Searching crystals that contain indium for a target band gap

This part records a search among 16 crystals that contain indium for a band gap of 1.87 eV, within 0.07 eV. Each candidate was calculated on its own with PBE in PySCF 2.15.1. The structures used here had already been relaxed with PBEsol.

The mean atomic mass of each candidate was already known. I list it below.

| candidate | structure | mean atomic mass (u) |
|---|---|---|
| TmInAu2 | Heusler | 169.42 |
| YAlInN3 | P3m1 | 45.45 |
| AlInP2 | P-4m2 | 50.94 |
| Al3InP4 | P-43m | 39.96 |
| YInH6O6 | P-6 | 21.84 |
| GaIn2SbP2 | P3m1 | 80.51 |
| GaInSbAs | Pmm2 | 95.31 |
| Ga5InN6 | P2/m | 45.62 |
| InBSbP | P3m1 | 69.59 |
| AlIn2SbP2 | P3m1 | 73.39 |
| AlInP2 | R3m | 50.94 |
| AlIn2As3 | C222_1 | 80.23 |
| InAu2Bi | P-6m2 | 179.44 |
| InAlSb2 | P3m1 | 96.33 |
| In4AsP3 | Amm2 | 78.39 |
| InSb | Imm2 | 118.29 |

For crystals that contain indium, the earlier data suggest a pattern: the mean atomic mass and the band gap mostly move in opposite directions. So when I needed a smaller band gap, I looked at candidates with a higher mean atomic mass.

The search began with InSb, which gave a band gap of 0.00 eV.

The value lies below the target, so I went on to Al3InP4, whose mean atomic mass is lower (39.96 u). It gave 1.83 eV.

Since this result is within the tolerance, I stopped here. This is the crystal the search was for.